We wish to determine the strain along [111] under uniaxial stress for which ZnS (zinc blende) has a mean nearest-neighbour distance of 2.3288 Å, allowing a tolerance of 0.0010 Å. Each trial is a calculation with PBE+D3(BJ), carried out in SIESTA. Only the settings -2.4, -1.6, -0.8 and 0 % may be used for runs. Intermediate values are not accessible.

The first run, at 0 %, gives 2.3477 Å. Because stretching a crystal usually moves its atoms apart, a result that is too high tells us on which side of the current setting to look. The next run uses -0.8 % and yields 2.3411 Å. A linear estimate from the last two results places the target near -2.29 %. We therefore run at -2.4 %, the nearest setting available, and obtain 2.3283 Å. This agrees with the target within the tolerance, and the search concludes.